Choosing the share of Zn replaced by Mg for a target band gap in ZnO (zinc blende)

We want to know at what share of Zn replaced by Mg the band gap of ZnO (zinc blende) comes to 2.4 eV, give or take 0.1 eV. To find out, we run HSE06@PBE in GPAW 26.7.0. We did not relax the structures with the same method. They had already been relaxed with PBE. Runs can only be done at the following settings: 0, 25, 50, 75 and 100 %.

Our starting point is 75 %, with a result of 4.3 eV. The value is above the target, but from a single run we cannot tell the direction. A second run at 50 % gives 3.6 eV. From the last two runs, a linear estimate puts the target at roughly 7 %. We run at 0 %, as close as we can get, and obtain 2.4 eV. This value is close enough to the target, and we stop after three runs.